## Searching among crystals of space group C2/m for a chosen effective hole mass

Here 13 crystals of space group C2/m are screened for an effective hole mass of 0.8 mₑ, within 0.1 mₑ. The effective hole mass of each candidate is computed separately with mBJ in VASP. Before these calculations, all structures were relaxed with PBE. Earlier calculations provide the minimum direct gap of the candidates. The following table summarises them.

| candidate | minimum direct gap (eV) |
|---|---|
| Al2Ga2SnO8 | 4.522 |
| Bi4PIO4 | 1.011 |
| ScInN2 | 2.972 |
| YScN2 | 1.295 |
| Sc2Al2GaN5 | 2.442 |
| YGaO3 | 4.971 |
| KPS3 | 2.887 |
| LuScO3 | 5.209 |
| HgSiO3 | 1.655 |
| SiGeSn2O8 | 2.689 |
| HfTi2SiO8 | 2.836 |
| YSc2Al2N5 | 2.430 |
| Al2O3 | 6.588 |

Earlier results for crystals of space group C2/m point to a relation between minimum direct gap and effective hole mass. A larger minimum direct gap mostly comes with a larger effective hole mass. The search is guided by this relation.

The search starts with HfTi2SiO8, which gives 2.7 mₑ. Since the result is too high, Bi4PIO4 is chosen next for its smaller minimum direct gap of 1.011 eV. It yields 0.9 mₑ. With this result, the target of 0.8 mₑ is met within the tolerance. The crystal sought has thus been found.